Shear modulus among crystals that contain niobium

Among 15 crystals that contain niobium, one with a shear modulus of 67.66 GPa, within 3.00 GPa, was sought. Candidates were calculated one after another with SevenNet-0, using SevenNet.

The following table lists the volume per atom of every candidate, as obtained in earlier calculations.

```
candidate,structure,volume per atom (Å³)
Zr3TiNb2N6,C2/m,11.534
Sr2ScNbO6,P4/mmm,13.780
Y2TaNbO8,P2,12.691
HfNb5N6,C2/m,11.101
NbSb3O10,Cm,14.473
TaNbMoP3,R3,15.532
NbVZn6,P4/mmm,14.865
Nb8CN7,P-3m1,11.007
Nb2CO,Imm2,11.487
YNbO4,C2/c,12.786
Nb2VW3,Cmmm,16.420
NbAlO4,P2_1/c,9.580
TaNbW4,F-43m,17.498
Na4Ta3NbO12,Im-3m,12.693
K3TaNb2O9,Cm,13.474
```

The search was guided by a trend seen earlier for crystals that contain niobium: where the volume per atom was larger, the shear modulus was mostly lower. For the first candidate, HfNb5N6, the result was 113.11 GPa. Since the value exceeded the target, the next candidate was NbSb3O10, with a larger volume per atom of 14.473 Å³. Its result was 26.34 GPa. Taking a linear estimate through the two latest results, the target corresponded to a volume per atom of about 12.867 Å³. YNbO4 came nearest with 12.786 Å³ and gave 50.82 GPa. From the last two results, a straight line gave a volume per atom of about 11.625 Å³ for the target. Zr3TiNb2N6, at 11.534 Å³, was the nearest remaining crystal and gave 94.45 GPa. Drawing a straight line through the previous two results pointed to a volume per atom of about 12.303 Å³. Among those left, Y2TaNbO8 (12.691 Å³) was closest. Its result was 59.07 GPa. The search stopped at this point. Its guiding rule, applied to the results obtained so far, pointed to a volume per atom between 11.534 Å³ and 12.691 Å³. No untried candidate had a volume per atom in that interval. The nearest value found was 59.07 GPa, for Y2TaNbO8.